For GaN (zinc blende), the share of N replaced by P is varied until the volume per atom comes to 12.9 Å³ within 0.4 Å³. Runs use the unnamed code with PBE. Each run must use one of the following settings: 0, 25, 50, 75 and 100 %.

Run 1 at 50 %: 16.0 Å³.
This is too high, and one run does not show which way to go, so a second run is made at 75 %. It gives 18.3 Å³.
A straight line through the last two runs reaches the target at about 16 %. The nearest available setting, 25 %, gives 13.8 Å³.
Not far enough yet. The run at 0 %, further in the same direction, gives 11.8 Å³.
The target 12.9 Å³ lies between the results for the neighbouring settings 0 % and 25 %, but neither is within the tolerance. The closest is 25 %, with 13.8 Å³. A straight line between the two results reaches the target at about 14 %.